Which of 9 crystals of space group I4mm has a density of states near the Fermi level of 0.33 states/eV per atom, within 0.02 states/eV per atom? Candidates were calculated one at a time using RPBE in SIESTA 5.4.2. Structural relaxation had been done separately, with PBEsol.

The candidates and their known mean atomic mass were as follows.

| candidate | mean atomic mass (u) |
|---|---|
| ZrTiMoN3 | 46 |
| ZrHfZn6 | 83 |
| HfTiNbN3 | 60 |
| ZrHfIn6 | 120 |
| CdSnPbS3 | 89 |
| ZrHfGa6 | 86 |
| KLaIrO4 | 62 |
| CdSnPbTe3 | 137 |
| CdSnPbSe3 | 113 |

Earlier results for crystals of space group I4mm showed that those with a higher mean atomic mass mostly had a lower density of states near the Fermi level. This trend was used to choose the next candidate. Run one was done for HfTiNbN3 and gave 0.36 states/eV per atom. Too high. The next candidate, KLaIrO4, had a higher mean atomic mass (62 u) and gave 0.53 states/eV per atom. The result for KLaIrO4 moved away from the target, contrary to the rule of thumb, so the mean atomic mass was not all that counted. The search continued. To bring the value down, a higher mean atomic mass was needed. CdSnPbS3, at 89 u, was calculated and returned 0.04 states/eV per atom. The last two results, joined by a straight line, indicated a mean atomic mass of roughly 73 u. The next candidate was ZrHfZn6 (83 u), giving 0.34 states/eV per atom. This crystal fulfilled the target, 0.33 states/eV per atom, and the search ended after four runs.